I look for the strain along [100] under uniaxial stress at which the mean nearest-neighbour distance of InAu6Sb (Pmm2) comes to 2.9370 Å, within 0.0010 Å, using r2SCAN in the unnamed plane-wave code. I could only run the calculations at -3, -1.5, 0, +1.5 and +3 %.

At -1.5 %, the first result is 2.9338 Å. That is too low, and from one run I cannot tell which way to go, so I make a second run at 0 %. It gives 2.9152 Å. Since the last step led away from the target, I switch to -3 % on the other side and obtain 2.9372 Å. That is close enough to the target of 2.9370 Å, and the search ends here.

The following table gives every run from the steps above, listed in the order I ran them.

\begin{tabular}{lr}
\hline
strain (\%) & mean nearest-neighbour distance (Å) \\
\hline
-1.5 & 2.9338 \\
0 & 2.9152 \\
-3 & 2.9372 \\
\hline
\end{tabular}